The question is which of these 14 crystals that contain lithium has a band gap of 4.949 eV, within 0.200 eV. The band gap is calculated with PBE in VASP, one candidate at a time.

The mean nearest-neighbour distance of each candidate is already known from earlier calculations:

| candidate | mean nearest-neighbour distance (Å) |
|---|---|
| Li2TiCu2S4 (Cm) | 2.324 |
| Li2CdSiS4 (I-4) | 2.279 |
| Li2CO3 (P6_3/m) | 1.547 |
| Li2VSbO6 (P4/m) | 1.982 |
| Li4Ga2CdPd (R3m) | 2.632 |
| LiZn5 (P-62m) | 2.701 |
| LiBiO3 (R-3) | 2.116 |
| Li3ScCl4F2 (I4/mmm) | 2.179 |
| Li3Mg5 (P3m1) | 3.088 |
| LiPtClO6 (P312) | 1.843 |
| LiBr (wurtzite) | 2.552 |
| Li2PbAsN (P4/mmm) | 2.312 |
| Li2CdPt (F-43m) | 2.766 |
| Li2PdI6 (I4/mmm) | 2.966 |

In earlier results for crystals that contain lithium, the mean nearest-neighbour distance and the band gap mostly move in opposite directions. A larger mean nearest-neighbour distance therefore points to a smaller band gap, and that guides the choice.

1. The first candidate is Li3Mg5, with a band gap of 0.000 eV.
2. That is too low, so the next pick has a smaller mean nearest-neighbour distance: Li2VSbO6, with 1.982 Å. It gives 0.544 eV.
3. The last result lies below the target. Going to a smaller mean nearest-neighbour distance, the choice is Li2CO3 with 1.547 Å, giving 4.982 eV.

That is within the tolerance, so this crystal is the one being looked for.